Screening of crystals that contain antimony for a given minimum direct gap

We ask which of 13 crystals that contain antimony has a minimum direct gap of 1.158 eV, within 0.090 eV. We compute the minimum direct gap for one candidate at a time with PBE in Quantum ESPRESSO. For each candidate, the formation energy is known from previous calculations. These values are shown below.

```
candidate            formation energy (eV/atom)
ScSbTeS2 (Imm2)                          -0.695
LiBeSb (P6_3/mmc)                        -0.182
Zr2Co2BiSb (R3m)                         -0.573
Al4GaSb5 (I-4)                           -0.171
Al8GaInSb10 (Cm)                         -0.164
LiNbSbHO6 (R3)                           -1.689
V2MnCoSb2 (R3m)                          -0.166
Al4GaSb2As3 (R3m)                        -0.317
Co2SbAsS2 (P2_1)                         -0.360
Al5SbAs3P (Imm2)                         -0.426
AlGa3Sb2P2 (Amm2)                        -0.248
Al3SbAsP (Imm2)                          -0.385
Na2Ca6BiSbO12 (R-3)                      -2.234
```

Previous results on crystals that contain antimony indicate that the minimum direct gap is mostly smaller where the formation energy is higher. The search relies on this trend.

The search begins with Al4GaSb5. Its minimum direct gap is 0.925 eV.

Since the value is below the target, we try Al3SbAsP, with a lower formation energy of -0.385 eV/atom. This gives 1.117 eV.

The target, 1.158 eV, is thus met by this crystal. In total the search took two runs.